Matching a set ionisation energy across films that contain nitrogen

Candidates are calculated one after another until one has an ionisation energy of 7.0 eV, within 0.1 eV. The pool holds 11 films that contain nitrogen. The method is LDA in GPAW 26.7.0. The following table shows the band gap for each candidate. The values come from earlier calculations.

| candidate | crystal structure | film | band gap (eV) |
|---|---|---|---|
| SrHfN2(11-20) | R-3m | 8.2 Å | 0.389 |
| B5P3N2(110) | – | 8 Å, N at the surface | 0.395 |
| MgGeN2(100) | Pna2_1 | 10.9 Å | 1.432 |
| Sc2InN3(110) | I4/mmm | 6.7 Å | 1.365 |
| Al2PN(11-20) | P3m1 | 6.9 Å | 1.506 |
| InAlN2(110) | I-42d | 6.6 Å | 1.037 |
| Si6PN5O3(110) | – | 14 Å, P at the surface | 1.867 |
| ZnGeN2(100) | Pna2_1 | 10.8 Å | 1.105 |
| Si2N2O(110) | Cmc2_1 | 4.7 Å | 3.396 |
| Al4As3N(10-10) | – | 14 Å, N at the surface | 0.959 |
| AlN(10-10) | wurtzite | 5.4 Å | 2.603 |

This search draws on earlier results for films that contain nitrogen. In those, the ionisation energy was mostly higher when the band gap was larger. The next candidate is chosen accordingly. First, Sc2InN3(110) is calculated. It gives 4.4 eV. The target is higher. Hence Si2N2O(110) is tried, whose band gap is larger at 3.396 eV. Its value is 7.0 eV. This is the crystal sought. The search stops after two runs.